The share of As replaced by P at which CaHgAs (P-62m) attains a specified density

The aim is to find the share of As replaced by P at which CaHgAs (P-62m) attains a density of 7.34 g/cm³ (tolerance 0.03 g/cm³). Calculations with PET-OMAD-S in UPET 0.3.1 are used to answer this. The admissible settings are limited to 0, 33.3, 66.7 and 100 %.

The run at 100 % returns 6.95 g/cm³.

An extreme setting was used for the first run, and the resulting value fell short of the target. The remaining settings all lie on one side of it. Of these, 33.3 % came next and gave 7.32 g/cm³.

The value is sufficiently close to the target of 7.34 g/cm³, and the search is complete after two runs.